# Which of the crystals that contain tellurium has the wanted volume per atom?

Here it is shown how one of 11 crystals that contain tellurium can be found with a volume per atom within 0.300 Å³ of 24.759 Å³. Each calculation is made with PBE+D3(BJ) in VASP and covers a single candidate. Each candidate has a known mean atomic mass, and these values are listed in the following table.

| candidate | structure | mean atomic mass (u) |
|---|---|---|
| ZrWTeSe3 | P3m1 | 107 |
| Bi3Sb3Te6Se2S | Cm | 130 |
| VW3Te2Se6 | P3m1 | 111 |
| Mo2TeSe | P3m1 | 100 |
| BaSnTeO2 | P4/mmm | 83 |
| ZrV3Te2Se6 | Pm | 81 |
| GaAuTeSe | P-3m1 | 118 |
| MnInBiTe4 | R3m | 127 |
| Al2TeSe2 | R3m | 68 |
| Mo4Te6SeS | Pm | 105 |
| ZrHfTeSe3 | P2_1/m | 106 |

From earlier results it is known that, for crystals that contain tellurium, the volume per atom is mostly larger when the mean atomic mass is higher. This rule, which is limited to crystals that contain tellurium, is followed here. First, Mo2TeSe is calculated, and a value of 18.774 Å³ is found. A higher mean atomic mass should bring the value up, so Bi3Sb3Te6Se2S is chosen, with 130 u. Its result is 30.381 Å³. From the last two results, a straight line suggests a mean atomic mass of about 115 u. The candidate closest to this is GaAuTeSe, with 118 u, and a value of 24.576 Å³ is found. This result lies within the tolerance, and the search among the crystals is stopped here after three runs.